This search looked for a crystal among 11 crystals of three elements whose Young's modulus was 127.72 GPa to within 9.00 GPa. Each candidate was calculated separately with PBE in VASP 6.6.1. Values of volume per atom for each candidate, taken from earlier calculations, were as follows.

```
candidate	volume per atom (Å³)
Ga3InSb4 (P-43m)	31.6
YAsO4 (I4_1/amd)	13.5
Na8S3O (Pm-3m)	21.3
ZrSiO (P4/nmm)	13.4
YInN2 (P3m1)	17.2
SnSiO4 (Cmmm)	10.2
Ca3SiS (Pm-3m)	28.7
In4P3N (P-43m)	23.5
Ga3SbAs2 (P3m1)	25.8
Sc4C3N (Pm-3m)	12.5
Cs2TeI6 (Fm-3m)	49.0
```

The choice was guided by earlier results for crystals of three elements: in most of them, a larger volume per atom came with a lower Young's modulus.

The first candidate was Na8S3O, with a Young's modulus of 41.53 GPa. The result was below the target, so the next candidate had a smaller volume per atom. This was Sc4C3N (12.5 Å³), which gave 227.34 GPa. A straight line through the last two results gave about 17.2 Å³ for the volume per atom at the target. The candidate left closest to this was YInN2, at 17.2 Å³, and it gave 102.44 GPa. The last two results, joined by a straight line, suggested a volume per atom of about 16.2 Å³. The next run was therefore for YAsO4, at 13.5 Å³, and gave 140.83 GPa. Outcome of the search: no match. Following the results and the rule used to choose candidates, the volume per atom of the wanted crystal was expected to lie between 13.5 Å³ and 17.2 Å³. No untried candidate was in that window. The closest value, 140.83 GPa, came from YAsO4.